The question considered is which biaxial strain in the (0001) plane brings the in-plane stress of NbSiC2 (P3m1) to 4.6 GPa, with a tolerance of 0.6 GPa. It is answered by PBE calculations in VASP. Calculations are available only at the following settings: -1.6, -0.8, +0.8 and +1.6 %.

The search begins at +0.8 %, where the result is 2.9 GPa.

As more stretching needs more tensile stress, and the value obtained so far was too low, the search continued with +1.6 %. The result was 5.7 GPa.

The closest result, 5.7 GPa, was obtained with +1.6 %, but it is not within the tolerance. Neither is the result of the neighbouring setting. The two settings, +0.8 % and +1.6 %, give values on either side of 4.6 GPa, and a linear estimate places the target at approximately +1.29 %.